**TiV2WO8 (P2/m): setting transverse strain by strain along [001] under uniaxial stress**

This search looks for the strain along [001] under uniaxial stress at which the transverse strain of TiV2WO8 (P2/m) comes to 1.087 %, to within 0.100 %. PBE calculations, run in VASP. The grid of settings is fixed at -3, -1.5, +1.5 and +3 %, so every run has to use one of these.

The first calculation, at -1.5 %, returns 0.560 %. Current result: too low. Because a crystal that is stretched in one direction usually shrinks across it, -3 % is the setting to try next. The run gives 1.076 %. The target is met within tolerance after two runs. No further runs.